Screening crystals of space group R-3m by their volume per atom

The target is a volume per atom of 20.5 Å³, with a tolerance of 1.0 Å³. There are 9 crystals of space group R-3m to choose from. We calculate them one at a time, with SevenNet-0 in SevenNet 0.13.0.

Before starting, look at the mean atomic mass. The table gives it for all candidates.

| candidate | mean atomic mass (u) |
|---|---|
| TiCo2RuSi4 | 47 |
| Sn5Se3S2 | 89 |
| ScTaC2 | 62 |
| Zr3NbC4 | 52 |
| Hf8C5 | 114 |
| SrPbTe2 | 138 |
| Ba2Ga2HgO6 | 65 |
| ScAuF4 | 53 |
| Cs2IF | 103 |

The mean atomic mass is a good guide here. For crystals of space group R-3m, earlier results show that a higher mean atomic mass mostly means a larger volume per atom. We choose candidates with this in mind. We start with ScTaC2. The calculation gives 12.1 Å³. The target is higher than this. We move to a crystal with a higher mean atomic mass. That is Sn5Se3S2, at 89 u. The result is 26.7 Å³. The target is lower than this. We move to a crystal with a lower mean atomic mass. That is Ba2Ga2HgO6, at 65 u. The result is 17.9 Å³. After three runs, the search has not found the crystal it was looking for. The search rule and the results so far both point to a mean atomic mass between 65 u and 89 u. We checked the remaining candidates against this range. None of them falls inside it. For comparison, the closest result was 17.9 Å³, for Ba2Ga2HgO6.